We want the strain along [1-100] under uniaxial stress at which In8Te3Se3S2 (P3m1) has a volume per atom of 30.57 Å³, give or take 0.03 Å³. To find it we run PET-OMat-S+D3(BJ) calculations with UPET. What we have to work with is a fixed set of settings, namely -2.4, -1.2, 0, +1.2 and +2.4 %.

First we try -2.4 %. That gives 30.47 Å³. What we have so far is too low. Physics helps here: stretching a crystal usually gives it more volume. Following that, the next setting is 0 %, and it gives 30.80 Å³. The linear estimate from the last two runs is about -1.7 %. We take -1.2 %, as close as we can get, which gives 30.64 Å³. Neither neighbouring setting does the job. The result for -2.4 % and the one for -1.2 % bracket the target of 30.57 Å³, but both are outside the tolerance, so the search stops without a match. The nearer one is -1.2 %, at 30.64 Å³, and interpolating linearly between them puts the target at about -1.7 %.